Runs with PBE in GPAW are used to determine the strain along [100] under uniaxial stress at which Mn2CuIr (Pmmm) has a density of 11.66 g/cm³, within 0.02 g/cm³. The settings open to calculation are limited to -2.4, -1.2, 0, +1.2 and +2.4 %.

The first run, at 0 %, gives 11.57 g/cm³.

At this stage the result is too low. It is known that stretching a crystal usually lowers its density, so the search moved to -2.4 %, which gave 11.74 g/cm³.

The last two runs, joined by a straight line, reach the target at approximately -1.3 %. The next run is therefore at -1.2 %, which gives 11.65 g/cm³.

The result is within the tolerance, and no further runs are needed.